# Band gap of AlIn3O6 (R3) as a function of share of In replaced by Ga

The aim is to find the share of In replaced by Ga at which AlIn3O6 (R3) has a band gap of 2.4 eV, within 0.1 eV. Method: PBE in Quantum ESPRESSO 7.5. Calculations can be done at 0, 33.3, 66.7 and 100 % and at no other setting.

At 100 % the result is 3.0 eV.

Starting at the extreme setting left a value that is too high. Every remaining setting lies on one side. The next run uses 66.7 % and gives 2.4 eV.

This is within the tolerance of the target, so the search ends.